This section finds the pressure at which the change in volume per atom of ZrWO5 (I4mm) comes to −1.140 %, within 0.200 %, using calculations with PBEsol in Quantum ESPRESSO. Calculations are available only at 1.5, 3, 4.5 and 6 GPa.

The calculation at 6 GPa, the first in the series, gives −4.542 %.

The search began at the end of the range of settings, where the result came out too low. This leaves settings on one side only. With 3 GPa the calculation gives −2.283 %.

On a straight line through the last two runs, the target falls at roughly 1.5 GPa. The next run is therefore at 1.5 GPa, which gives −1.157 %.

That is close enough to the target of −1.140 %, and the search stops here.